### A target density among crystals of space group P6/mmm that contain antimony

I wanted one of 12 crystals of space group P6/mmm that contain antimony with a density of 4.67 g/cm³, within 0.20 g/cm³. The candidates were calculated one by one with PBE in VASP 6.6.1. These are the candidates, along with their mean atomic mass, which is already known:

| candidate | mean atomic mass (u) |
|---|---|
| In3Sb2As | 110.5 |
| Al2GaSb3 | 81.5 |
| BiSb2Se | 132.9 |
| Be3GaSb3 | 66.0 |
| BiSbP2 | 98.2 |
| HfAu3Sb2 | 168.8 |
| Ag3Sb2 | 113.4 |
| Sc5SbSe2 | 63.1 |
| Be2BiSb3 | 98.7 |
| Na4TmSb | 63.8 |
| CoSbH4 | 30.8 |
| CdSb2O2 | 77.6 |

The earlier results for crystals of space group P6/mmm that contain antimony point to a trend: a higher mean atomic mass mostly goes along with a higher density. That's what guides the choice here.

I started with BiSbP2, which gives 6.65 g/cm³. Too high. Moving to a lower mean atomic mass, the next candidate is Be3GaSb3 (66.0 u), which gives 2.81 g/cm³. The linear estimate from the last two results is a mean atomic mass of about 81.6 u. Al2GaSb3 comes closest among those left, with 81.5 u, and gives 4.75 g/cm³. This crystal fits 4.67 g/cm³, which means the search is over after three runs.